### Finding a target transverse strain for AlGa5As3P3 (Pmm2) by varying the strain along [001] under uniaxial stress

Here we search for the strain along [001] under uniaxial stress that gives AlGa5As3P3 (Pmm2) a transverse strain of 0.3 %, with a tolerance of 0.1 %, by running PBEsol calculations in VASP. Runs are available at -2, -1, +1 and +2 % and at no other settings.

The first run, at +1 %, gives -0.3 %.
The value so far is too low. We know that a crystal that is stretched in one direction usually shrinks across it, so the next setting to try is -1 %. It gives 0.3 %.
We are now close enough to the target of 0.3 %, and the search is complete after two runs.